At which biaxial strain in the (0001) plane does the density of Zr2MoN3 (P-3m1) come to 7.908 g/cm³, within 0.010 g/cm³? Calculations with PET-OMAD-S, performed in UPET, are used to answer this. Calculations are available only at the following settings: -2, -1, 0, +1 and +2 %.

A first calculation at -1 % yields 8.072 g/cm³. The value so far is too high. Since stretching a crystal usually lowers its density, the next run uses 0 %, which gives 7.996 g/cm³. Using a linear estimate from the last two runs, the target lies at about +1.2 %. The nearest available setting, +1 %, gives 7.905 g/cm³. This is within the tolerance of the target, and the search ends.